Task: find the pressure at which the volume per atom of Sb2TeSe2 (R-3m) reaches 27.727 Å³, within 0.080 Å³. Calculations with HSE06+D3 in VASP answer this. At 0, 0.5, 1 and 2 GPa a run is possible, and at no other setting.

Starting at 0 GPa yields 28.702 Å³.

Current value: too high. It is known that pressure lowers the volume per atom. Accordingly, 1 GPa comes next and gives 27.782 Å³. Here the search ends, since the result is within the tolerance.